## ZnAl6SiN8 (Pm): finding the biaxial strain in the (010) plane that gives the wanted strain normal to the plane

The question here is which biaxial strain in the (010) plane gives ZnAl6SiN8 (Pm) a strain normal to the plane of 0.5 %, within 0.1 %. I calculated it with PBE in the unnamed plane-wave code. I have -1.5, -0.75, +0.75 and +1.5 % to choose from when setting up runs, and nothing in between.

I began with -1.5 % and got 1.0 %. The result so far is too high. Since a crystal that is stretched in a plane usually gets thinner across it, I moved to +0.75 %, which gives -0.5 %. A straight line through the last two runs reaches the target at about -0.75 %. The nearest setting available is -0.75 %, which gives 0.5 %. That is within the tolerance, so the search ends here.